## A crystal with the wanted electron affinity, picked from films that contain oxygen

Task: among 10 films that contain oxygen, find one with an electron affinity of 4.097 eV to within 0.100 eV. Candidates are calculated one after another with RPBE in GPAW 26.7.0. All geometries had been relaxed with PBEsol before this step. For a start, here is the band gap of each candidate from earlier calculations.

| candidate | crystal structure | film | band gap (eV) |
|---|---|---|---|
| HfTiO4(010) | P2_12_12 | 7.6 Å | 2.574 |
| TiGeO4(010) | Cmmm | 12.9 Å | 1.446 |
| SnSiO4(100) | I-4 | 10.5 Å | 2.715 |
| HfO2(001) | I4_1/amd | 13.1 Å | 3.664 |
| Ti2SO3(001) | – | 9 Å, S at the surface | 1.938 |
| Ga2O3(100) | – | 12 Å, Ga at the surface | 2.259 |
| GeO2(001) | Pbcn | 9.6 Å | 2.434 |
| AlInCu2O4(010) | C2/m | 6.1 Å | 0.478 |
| LiTaO3(11-20) | R3c | 10.3 Å | 3.361 |
| ZrO2(001) | P4_2/mnm | 9.7 Å | 3.867 |

Among films that contain oxygen, a larger band gap mostly goes with a smaller electron affinity in earlier results. We use that to guide the choice. Run 1 is TiGeO4(010), and the electron affinity comes out as 6.170 eV. Since the value exceeds the target, the next candidate is LiTaO3(11-20), whose band gap is larger at 3.361 eV. Its result is 3.251 eV. The linear estimate points to a band gap of about 2.806 eV. Closest among the rest is SnSiO4(100), with 2.715 eV. Result: 5.109 eV. After three runs, the search ends without a suitable crystal. By the guiding rule and what we've computed, its band gap should lie between 2.715 eV and 3.361 eV. No untried candidate does. The best we got was 3.251 eV, for LiTaO3(11-20).